I looked for the biaxial strain in the (010) plane at which the density of ZrTi2N3 (C2/m) hits 6.293 g/cm³ (tolerance 0.020 g/cm³), using PBEsol in VASP. Runs are only available at -2.4, -1.2, 0, +1.2 and +2.4 %.

Starting at -2.4 %: 6.406 g/cm³. The value is too high, and since stretching a crystal usually lowers its density, the next run uses -1.2 %. It gives 6.306 g/cm³. That is within the tolerance, so the search stops here.